From 12 crystals of space group P-3m1 that contain oxygen, a crystal is to be identified whose effective hole mass is 0.799 mₑ, within 0.050 mₑ. The effective hole mass is obtained one candidate at a time from PBE calculations in CP2K 2026.2. Prior to the calculations, each crystal structure had been relaxed with PBEsol.

Earlier calculations provide the minimum direct gap for every candidate, as shown below.

| candidate | minimum direct gap (eV) |
|---|---|
| Ba3ZrHf2O9 | 3.68 |
| Hf2GeO6 | 2.39 |
| SnSiO4 | 1.57 |
| Hf2SnO6 | 3.23 |
| Li2SnO2 | 1.19 |
| Ce2HfO6 | 1.93 |
| YGa2InO6 | 2.24 |
| ScGa2InO6 | 2.35 |
| ZrHf2O6 | 3.91 |
| AlGa2InO6 | 2.26 |
| Ce2ZrO6 | 2.00 |
| TiSiO4 | 3.30 |

Among crystals of space group P-3m1 that contain oxygen, the effective hole mass has in earlier results mostly fallen as the minimum direct gap rises, and the search is guided accordingly. The first crystal calculated is YGa2InO6, with a result of 1.984 mₑ. The result lies above the target. The next choice is therefore ZrHf2O6, whose minimum direct gap of 3.91 eV is larger. Its result is 0.723 mₑ. The last two results, joined by a straight line, point to a minimum direct gap of about 3.81 eV. The nearest candidate left is Ba3ZrHf2O9 (3.68 eV), which gives 1.138 mₑ. Since the required minimum direct gap should lie between 3.68 eV and 3.91 eV, as the results and the guiding rule indicate, and since no untried candidate has a minimum direct gap in that interval, the search closes without a result. The closest value found was ZrHf2O6's, 0.723 mₑ.